The aim is to find the pressure at which the Poisson's ratio of KCl (rock salt) reaches 0.383, to within 0.005. Calculations with PBEsol in VASP 6.6.1 are used for this. The available settings are limited to 0, 2, 4 and 8 GPa.

The search starts at 0 GPa, which gives 0.273.

The first run used a setting at one end of the available range, and its value was too low. Only settings on one side therefore remain, and the next is 2 GPa, which gives 0.319.

By a linear estimate the target lies at about 4.8 GPa. The nearest setting is 4 GPa, and it returns 0.348.

Drawing a straight line through the last two results gives about 6.4 GPa, so the next run is at 8 GPa, the nearest setting. It gives 0.383.

That is close enough to 0.383, and the search finishes here.